To find, among 12 crystals of four elements, the one with a density of states near the Fermi level of 0.353 states/eV per atom, within 0.020 states/eV per atom, I calculated the candidates one by one using revPBE in FLEUR. I should add that the structures used here had already been relaxed with LDA. For every candidate the mean atomic mass was already available, as the table below shows.

| candidate | mean atomic mass (u) |
|---|---|
| TiNi2PdSi4 (Pm) | 48.0 |
| Nb2W3C2N3 (Pm) | 80.3 |
| MnRh3B2C2 (P-6m2) | 51.2 |
| ZrVSiN (R3m) | 46.1 |
| Cu3Ag2AuSn2 (Pm) | 105.1 |
| HfTaNb2N4 (P2/m) | 75.2 |
| TiRu2MoN2 (P4mm) | 62.3 |
| ZrWSiN (R3m) | 79.3 |
| Ni2AuPtSi2 (P3m1) | 94.3 |
| Ni2PdPtSi2 (P3m1) | 79.2 |
| MnAu3B2C2 (P-6m2) | 86.4 |
| TiRu2WN2 (P4mm) | 77.0 |

Earlier results for crystals of four elements show that those with a higher mean atomic mass mostly have a lower density of states near the Fermi level, and I used this to guide the choice.

I started with Cu3Ag2AuSn2, whose density of states near the Fermi level came out at 0.265 states/eV per atom. The value fell short, so I went on to Ni2AuPtSi2, whose mean atomic mass of 94.3 u is lower. It came out at 0.357 states/eV per atom. That makes this crystal the one being looked for, and the search stops here.